This section records a search among 11 crystals that contain tungsten for one with a formation energy of −0.16 eV/atom, within 0.04 eV/atom. Each candidate was calculated in turn with r2SCAN in GPAW 26.7.0.

For each candidate, the mean nearest-neighbour distance is already known from earlier calculations. I collect these values in the following table.

| candidate | structure | mean nearest-neighbour distance (Å) |
|---|---|---|
| TaRu3W4 | P4/mmm | 2.7184 |
| MgWN2 | P6_3/mmc | 2.1294 |
| Nb3Al2W3 | Pmm2 | 2.5922 |
| KW3 | Fm-3m | 2.8492 |
| Nb3W3C5 | Cm | 2.1074 |
| Cu5W | P6_322 | 2.5716 |
| WMo2 | CdI2 type | 2.7349 |
| W2GeSn3 | Cm | 2.7865 |
| Zr3WSi2Ge2 | Pm | 2.5857 |
| W5Mo3 | P2 | 2.7390 |
| W4Si5Ge3 | Cm | 2.6073 |

I relied on a trend seen in earlier results for crystals that contain tungsten: where the mean nearest-neighbour distance is larger, the formation energy is mostly higher as well.

A first run for W5Mo3 gives 0.00 eV/atom. Since the result is too high, the next candidate has a smaller mean nearest-neighbour distance. I chose TaRu3W4 (2.7184 Å), which gives 0.09 eV/atom. The result for TaRu3W4 moved away from the target, against the rule of thumb, so the mean nearest-neighbour distance is not all that counts. I continue the search. Since the result is too high, the next candidate has a smaller mean nearest-neighbour distance. I chose W4Si5Ge3 (2.6073 Å), which gives −0.12 eV/atom. So this is the crystal that the search was meant to find, reached after three runs.